For GaAl3N4 (Pm-3m), the pressure is sought that gives a band gap of 1.63 eV to within 0.02 eV. Each setting is evaluated with PBEsol in CP2K. Because the runs were restricted to 0, 4, 8 and 16 GPa, intermediate settings are not considered here.

For the first run, at 16 GPa, the value obtained is 1.94 eV. Because the opening run at the extreme end of the range already produced a value above the target, the search could move in one direction only. At 8 GPa the result was 1.74 eV. From a straight line through the latest two points, the target is expected at about 3.6 GPa. The next run therefore uses 4 GPa, the closest available setting, and yields 1.63 eV. Since the target of 1.63 eV is met within the tolerance, the search stops here.